Searching point defects in crystals that contain platinum for a wanted change in volume per atom

We are looking for a crystal among 10 point defects in crystals that contain platinum whose change in volume per atom is 3.43 % to within 0.30 %. The change in volume per atom is calculated for one candidate after another, using r2SCAN+D3(BJ) in GPAW 26.7.0. Before starting, it helps to look at the distance to the site's neighbours of the candidates, which earlier calculations have already provided.

```
candidate  crystal structure                      defect  mean distance to neighbours (Å)
Pt3TeSe5                P3m1                       20% P                           2.4242
TiPtS4                 P-3m1  Cl-doped, cell of 24 atoms                           2.5536
PtTeSe                  P3m1  Al-doped, cell of 27 atoms                           2.6189
Pt2SnSe6               P-3m1                      25% In                           2.7175
PtSnSe2S2               P3m1  Nb-doped, cell of 24 atoms                           2.5492
PtSeS                   P3m1                    16.7% Sb                           2.6127
PtSe2              CdI2 type  Te-doped, cell of 27 atoms                           2.7480
PtSnSe3S                  Pm                      25% Al                           2.5358
HfPtTeSe3                 Pm                     16.7% I                           2.8615
Pt3Se5S                   R3                      20% Bi                           2.7192
```

Earlier results for point defects in crystals that contain platinum show that those with a larger distance to the site's neighbours mostly have a larger change in volume per atom. We used this to guide our choice of candidates. We begin the search with Cl-doped TiPtS4 and obtain a change in volume per atom of 0.79 %. This is too low, so we next take a crystal with a larger distance to the site's neighbours: Pt2SnSe6 with 25% In, whose distance to the site's neighbours is 2.7175 Å. It gives 1.18 %. Since we are below the target, we look for a larger distance to the site's neighbours. For HfPtTeSe3 with 16.7% I it is 2.8615 Å, and the result is 5.24 %. From a linear estimate based on the last two results, a distance to the site's neighbours of about 2.7973 Å should reach the target. The best match left is Te-doped PtSe2, at 2.7480 Å, which gives 3.46 %. This is the crystal we were looking for, so the search ends here after four runs.